The question is at which strain along [11-20] under uniaxial stress the mean nearest-neighbour distance of InCuSn2O6 (R3) reaches 2.0489 Å, within 0.0007 Å. I answered it with r2SCAN calculations in VASP. For this one, runs can be done at -2, -1, 0, +1 and +2 % and nowhere in between.

At 0 % the result is 2.0468 Å. At this point the result is too low. The physics helps here: stretching a crystal usually moves its atoms apart. So +1 % is the sensible next step, and it returns 2.0488 Å. +1 % is the answer, with 2.0488 Å, reached in two runs.